### A target electron affinity among films that contain selenium

This search goes through 8 films that contain selenium one at a time, calculating the electron affinity with HISS+SOC in the unnamed plane-wave code, until one reaches 3.69 eV within 0.04 eV. All structures were relaxed with HSE06 before these calculations.

From earlier calculations, the candidates have the following band gaps:

```
candidate          crystal structure    film  band gap (eV)
Mg2ZnSe2S(100)                Cmc2_1  18.5 Å           3.97
ScInSe2(11-20)                   R3m   7.6 Å           1.35
Bi2SeO6(110)                    Ccce   8.0 Å           4.22
Ag2SnTe2Se(010)               Cmc2_1  20.1 Å           0.95
SrAgBiSe3(010)                P2_1/m   6.3 Å           1.25
Ag2SnSeS2(100)                Cmc2_1   6.1 Å           3.08
Zn4CdTeSe4(11-20)                R3m   4.1 Å           3.51
GaCdSbSe(11-20)                  R3m  19.4 Å           1.47
```

Earlier results for films that contain selenium suggest that the electron affinity is mostly smaller where the band gap is larger, and the search uses this as a guide.

Starting with GaCdSbSe(11-20), we obtain 3.86 eV.

Above the target, hence a larger band gap: Ag2SnSeS2(100), with 3.08 eV, gives 3.70 eV.

This crystal matches the target of 3.69 eV, and the search stops.